The aim is to find, among 12 crystals that contain mercury, one whose transverse speed of sound comes to 2.4 km/s, within 0.1 km/s. I ran MACE-MPA-0 in MACE 0.3.16 for one candidate at a time. Earlier calculations give the mean nearest-neighbour distance for all candidates. I list them below.

```
candidate           mean nearest-neighbour distance (Å)
Zn5HgTeS5 (P3m1)                                   2.41
ZrHgS3 (R-3c)                                      2.52
Zn2CdHgS4 (P-42m)                                  2.43
Mg2Zn2HgO5 (R3m)                                   2.02
Cd3Hg2Te5 (R3m)                                    2.88
MgZnCd2Hg2Te6 (C2)                                 2.80
Cd2Hg2TeS3 (P3m1)                                  2.63
HgSe (wurtzite)                                    2.72
Ba2ZnHgO4 (P4/mmm)                                 2.20
Zn2Cd2HgS5 (R3m)                                   2.46
Hf2ZnHgO6 (R3)                                     2.06
Zn2Hg3Te5 (Imm2)                                   2.75
```

The choice of candidates follows earlier results for crystals that contain mercury: there, those whose mean nearest-neighbour distance is larger mostly have a transverse speed of sound that is lower. For the first candidate, Zn2Cd2HgS5, I obtained 1.9 km/s. That is too low, so I moved to a crystal with a smaller mean nearest-neighbour distance: Hf2ZnHgO6, at 2.06 Å. It gave 1.8 km/s. With Hf2ZnHgO6 the value moved away from the target, which the rule of thumb did not predict. The mean nearest-neighbour distance is not the whole story, and I continued. Since the result was too low, the next candidate needed a smaller mean nearest-neighbour distance. I chose Mg2Zn2HgO5, with 2.02 Å, and got 2.4 km/s. With this result within the tolerance, the search is over after three runs, and this is the crystal I was after.